Search over biaxial strain in the (001) plane for a chosen volume per atom of Hf6C5 (C2/m)

This search determined the biaxial strain in the (001) plane at which the volume per atom of Hf6C5 (C2/m) equalled 13.9 Å³ within 0.1 Å³, using PBEsol in GPAW 26.7.0. The runs were restricted to the following settings: 0, +0.8, +1.6 and +2.4 %.

Starting at +0.8 %, the calculation returned 13.6 Å³.

It was known that stretching a crystal usually gives it more volume. As the value was too low, +2.4 % was chosen next, and it gave 13.9 Å³. This met the tolerance, and the search stopped after two runs.